Among 9 films with (0001) faces that contain titanium, one with a work function of 4.55 eV, within 0.06 eV, was sought. Each candidate was calculated in turn with PBEsol in GPAW. The table below lists the mean nearest-neighbour distance of each candidate, taken from earlier calculations.

| candidate | crystal structure | film | mean nearest-neighbour distance (Å) |
|---|---|---|---|
| Ti11Ta2(0001) | – | 12 Å, Ta at the surface | 2.622 |
| TiTa2(0001) | P-3m1 | 11.3 Å | 2.678 |
| Ti3Ta2(0001) | – | 12 Å, Ta at the surface | 2.849 |
| Ti(0001) | – | 9 Å, Ti at the surface | 2.712 |
| TiTa(0001) | – | 9 Å, Ta at the surface | 2.862 |
| TiNb(0001) | – | 9 Å, Nb at the surface | 2.879 |
| Ti2O3(0001) | R-3c | 7.0 Å | 1.914 |
| Ti3Al(0001) | P6_3/mmc | 9.2 Å | 2.745 |
| Ti3Al2(0001) | – | 12 Å, Al at the surface | 2.827 |

Earlier results for films with (0001) faces that contain titanium showed that those with a larger mean nearest-neighbour distance mostly had a larger work function. This guided the choice of candidates.

The first candidate was TiTa2(0001), with a work function of 3.85 eV. Being too low, the result pointed to a larger mean nearest-neighbour distance. TiNb(0001) (2.879 Å) was calculated next and gave 4.94 eV. A linear estimate from the last two results pointed to a mean nearest-neighbour distance of about 2.807 Å. The nearest remaining candidate was Ti3Al2(0001) (2.827 Å), which gave 4.55 eV. This one fell within the tolerance and was taken as the result of the search for 4.55 eV.